### Single layers selected by effective electron mass

This section identifies which of 10 single layers has an effective electron mass of 1.24 mₑ, within 0.02 mₑ. The effective electron mass is calculated for one candidate at a time with rev-vdW-DF2 in VASP.

Values of band gap for the candidates, obtained in earlier calculations, are collected in the table below.

| candidate | band gap (eV) |
|---|---|
| GeSiO3 | 4.24 |
| PbBr2 | 2.78 |
| Bi2BrClO2 | 2.51 |
| BiSb3Te5Se | 0.75 |
| BiSbTeSe2 | 0.86 |
| MgZnI4 | 2.00 |
| W2Te3Se | 1.20 |
| Ge5Sn3Se5S3 | 0.82 |
| Mo4Se7S | 1.51 |
| Zr2Se3S | 0.47 |

Earlier results for single layers show that those with a larger band gap mostly have a larger effective electron mass. This trend guides the choice of candidates.

Calculated first, Mo4Se7S has an effective electron mass of 0.62 mₑ. As the result falls short of the target, the next candidate has a larger band gap. This is GeSiO3, at 4.24 eV, which gives 1.25 mₑ. The result matches the target of 1.24 mₑ within the tolerance, so this is the crystal that was looked for.